Search of films with (001) faces for a set value of electron affinity

An electron affinity of 4.0 eV, to within 0.2 eV, is sought among 16 films with (001) faces. Each candidate in turn is calculated with HSE06@PBE in GPAW. The structures used had previously been relaxed with PBE.

Values of the band gap for all candidates, obtained in earlier calculations, are collected in the table below.

```json
[
  {"candidate": "CaMgH4(001)", "crystal structure": "P2_1/m", "film": "12.0 Å", "band gap (eV)": 3.857},
  {"candidate": "CaWO4(001)", "crystal structure": "I4_1/a", "film": "8.6 Å", "band gap (eV)": 5.812},
  {"candidate": "SnO2(001)", "crystal structure": "Pbcn", "film": "5.3 Å", "band gap (eV)": 2.158},
  {"candidate": "ZnSn2O5(001)", "crystal structure": "Cmcm", "film": "15.6 Å", "band gap (eV)": 2.212},
  {"candidate": "PbSe(001)", "crystal structure": "rock salt", "film": "15.5 Å", "band gap (eV)": 1.139},
  {"candidate": "CaMoO4(001)", "crystal structure": "I4_1/a", "film": "11.6 Å", "band gap (eV)": 5.150},
  {"candidate": "SiGe2(001)", "crystal structure": "Cmcm", "film": "6.6 Å, H-capped", "band gap (eV)": 1.382},
  {"candidate": "CdAs(001)", "crystal structure": "Pbca", "film": "12.2 Å", "band gap (eV)": 0.866},
  {"candidate": "KBr(001)", "crystal structure": "rock salt", "film": "10.1 Å", "band gap (eV)": 5.359},
  {"candidate": "HfO2(001)", "crystal structure": "P2_1/c", "film": "5.3 Å", "band gap (eV)": 6.047},
  {"candidate": "PbCO3(001)", "crystal structure": "Pnma", "film": "12.8 Å", "band gap (eV)": 5.005},
  {"candidate": "GeSnO4(001)", "crystal structure": "P2_1/c", "film": "5.1 Å", "band gap (eV)": 2.648},
  {"candidate": "Al2O3(001)", "crystal structure": "C2/m", "film": "16.5 Å", "band gap (eV)": 4.591},
  {"candidate": "Hf2S3O(001)", "crystal structure": "P2_1", "film": "6.6 Å", "band gap (eV)": 2.665},
  {"candidate": "Li2CO3(001)", "crystal structure": "C2/c", "film": "11.5 Å", "band gap (eV)": 6.805},
  {"candidate": "SrTe2(001)", "crystal structure": "Pa-3", "film": "4.0 Å", "band gap (eV)": 2.221}
]
```

Earlier results for films with (001) faces show that those with a larger band gap mostly have a smaller electron affinity. This trend, which holds for films with (001) faces, guides the choice of candidates. First, GeSnO4(001) is calculated, giving an electron affinity of 6.1 eV. Too high, so the search moves to a larger band gap. CaMoO4(001), at 5.150 eV, yields 3.5 eV. A linear estimate from the last two results places the target at a band gap of about 4.669 eV. The nearest remaining candidate is Al2O3(001), at 4.591 eV, which yields 3.3 eV. The value for Al2O3(001) departs from the target, contrary to expectation from its band gap. Other factors play a part, and the search proceeds. Since the result falls short of the target, CaMgH4(001) is chosen next for its smaller band gap of 3.857 eV. Its value is 1.6 eV. With CaMgH4(001) the result moves the wrong way, so the band gap is only a rough guide. The search continues from here. Since the result falls short of the target, Hf2S3O(001) is chosen next for its smaller band gap of 2.665 eV. Its value is 3.8 eV. The crystal sought has therefore been found, after five runs.